# Biaxial strain in its plane and the band gap of BiSbTe3 (single layer)

At which biaxial strain in its plane does BiSbTe3 (single layer) reach a band gap of 1.16 eV, to within 0.01 eV? This is settled by GLLB-SC calculations run in GPAW. Structures were relaxed beforehand with PBEsol. Only 0, +0.8, +1.6 and +2.4 % are available as settings for the runs.

First run at 0 %: 1.43 eV. With the starting run at the edge of the range and its value too high, all remaining candidates lie on one side. Result for +1.6 %: 1.25 eV. The target should fall at about +2.40 %, going by a straight line through the last two runs. +2.4 % is the nearest available choice and gives 1.16 eV. That is within tolerance, so the search stops here.

Below is the full list of runs, kept in the order in which they were done.

| strain (%) | band gap (eV) |
|---|---|
| 0 | 1.43 |
| 1.6 | 1.25 |
| 2.4 | 1.16 |